Here we look for a crystal with a minimum direct gap of 0.93 eV, within 0.09 eV, among 13 crystals of space group R3m. One candidate at a time is calculated with AM05 using SIESTA. Here is the volume per atom of every candidate, taken from earlier calculations:

| candidate | volume per atom (Å³) |
|---|---|
| MgPbSeS | 23.50 |
| MgZn4Se2S3 | 21.85 |
| NaBiSeS | 25.66 |
| Ba3LaTa3O12 | 13.73 |
| Ca3LaTa3O12 | 12.56 |
| Mg3ZnO4 | 9.69 |
| CsSe3Cl | 43.09 |
| SiC | 10.54 |
| Sr3LaTa3O12 | 12.99 |
| SrHfO3 | 13.83 |
| Mg3ZnTe3Se | 30.61 |
| MgPbTeSe | 27.71 |
| Ga2AsP | 21.80 |

Among crystals of space group R3m, those with a larger volume per atom have mostly shown a smaller minimum direct gap in earlier results. That rule guides the choice here. First on the list is MgPbSeS, which gives a minimum direct gap of 1.21 eV. That is too high, so next is a crystal with a larger volume per atom: NaBiSeS, at 25.66 Å³. It gives 1.53 eV. Here NaBiSeS breaks the rule of thumb, since its result lies further from the target. This shows that volume per atom is not everything, so we keep searching. Because the result is too high, we choose Mg3ZnTe3Se, whose volume per atom of 30.61 Å³ is larger. Its result is 1.95 eV. The result for Mg3ZnTe3Se moved away from the target, against the rule of thumb. So volume per atom is not all that counts, and the search continues. Because the result is too high, we choose CsSe3Cl, whose volume per atom of 43.09 Å³ is larger. Its result is 0.98 eV. That value is close enough to the target of 0.93 eV, and this crystal is the one the search was after. It took four runs.